This workflow searches 9 crystals that contain silicon for one whose volume per atom equals 13.0 Å³ to within 0.3 Å³, calculating candidates one after another with PBE in VASP. The table below gives the mean atomic mass of each candidate, which is available before the search begins.

```
candidate        mean atomic mass (u)
W3Si2 (Pm-3m)                   121.5
Zr4Si3 (I-43m)                   64.2
SiC (Ibam)                       20.0
Si5C (P-62m)                     25.4
Lu2SiF2 (P-3m1)                  83.2
Si2I (P4/mmm)                    61.0
Ti3Si2 (P6_3/m)                  40.0
SiC7 (P1)                        14.0
AgSi (R-3m)                      68.0
```

For crystals that contain silicon, a higher mean atomic mass has mostly been found together with a larger volume per atom in earlier results. The search uses this to decide which candidate to calculate next.

For Lu2SiF2, the first crystal calculated, the volume per atom is 18.1 Å³.

With the last result too high, Ti3Si2 is chosen next for its lower mean atomic mass of 40.0 u. Its calculation gives 16.3 Å³.

This is too high, so the next candidate should have a lower mean atomic mass. The choice is SiC, whose mean atomic mass is 20.0 u, and it gives 10.9 Å³.

The linear estimate from the last two results is a mean atomic mass of about 27.8 u. Among those left, Si5C lies closest (25.4 u) and gives 12.9 Å³.

This crystal satisfies the target within the tolerance, which ends the search after four runs.